Task: find the pressure at which the lattice parameter a of LuNbO4 (P-4m2) reaches 3.521 Å, within 0.009 Å. We answer this with PBE calculations in VASP. Pick the setting from this list: 0, 5, 15 and 20 GPa. Other values cannot be run.

First we calculate at 0 GPa. This gives 3.563 Å. The current value is too high. Because pressure usually shortens the lattice parameters, the next setting is 5 GPa. This run gives 3.539 Å. The result moved toward the target but did not reach it. So we go on to 15 GPa and get 3.496 Å. The search ends without a match. The results for 5 GPa and 15 GPa enclose 3.521 Å, but both miss the tolerance. We report 5 GPa, which gives 3.539 Å. A straight line between the two points gives roughly 9.2 GPa.